For ZnSnP2 (I-42d), we want the biaxial strain in the (110) plane that gives a minimum direct gap of 0.733 eV within 0.020 eV. Calculations with SG4 in VASP settle this. Runs are possible only at the following settings: 0, +1, +2 and +3 %.

The first run, at +2 %, gives 0.578 eV. This is too low, and one run does not tell us which way to go. A second run at 0 % gives 0.885 eV. A straight line through the last two runs reaches the target at about +1.0 %. The nearest available setting is +1 %, which gives 0.735 eV. This result is close enough to 0.733 eV, so we stop here.